### Target mean nearest-neighbour distance of Lu2GaPt8Sb (R3m): determination of the pressure

Calculations with SevenNet-0 in SevenNet determine the pressure at which the mean nearest-neighbour distance of Lu2GaPt8Sb (R3m) comes to 2.72 Å, within 0.01 Å. Runs can be performed at 0, 5, 10 and 20 GPa and at no other setting.

First run: 0 GPa, with 2.78 Å. With the value too high and given that pressure usually brings the atoms closer together, the next run uses 10 GPa. It gives 2.76 Å. The last step fell short in the right direction, so 20 GPa, further on, comes next: 2.72 Å. The result is within the tolerance, so the search stops here, after three runs.